Using PBE in the unnamed code, we calculate the minimum direct gap of 17 crystals of space group P-3m1 one by one until we find a minimum direct gap of 2.58 eV within 0.10 eV.

Before starting, it helps to collect what earlier calculations tell us about the volume per atom of each candidate:

| candidate | volume per atom (Å³) |
|---|---|
| Ba3MgNb2O9 | 13.99 |
| ScGaAu2S4 | 22.01 |
| Ba3SrNb2O9 | 16.11 |
| Sr4HgSnS6 | 26.37 |
| LaYAl2O6 | 12.88 |
| LaScAl2O6 | 12.11 |
| ZrHf2Pb3O9 | 14.56 |
| YGa2N3 | 11.42 |
| HgSnPb4S6 | 25.76 |
| Y2O3 | 13.76 |
| ZrSn2Pb3O9 | 14.26 |
| HfSnO4 | 30.05 |
| Rb2PtF6 | 17.82 |
| Rb2PtC2 | 27.19 |
| Ba3CaNb2O9 | 15.05 |
| Cs2NaPb3I9 | 52.04 |
| Mg3ZrSn2O9 | 13.83 |

What we know from crystals of space group P-3m1 is that a larger volume per atom tends to come with a smaller minimum direct gap. The choice of candidates follows from this.

The first calculation, for Ba3MgNb2O9, gives 3.02 eV. The value exceeds the target, so Rb2PtF6, with a larger volume per atom of 17.82 Å³, comes next and gives 2.61 eV. This is the crystal that meets the target of 2.58 eV, so the search is complete.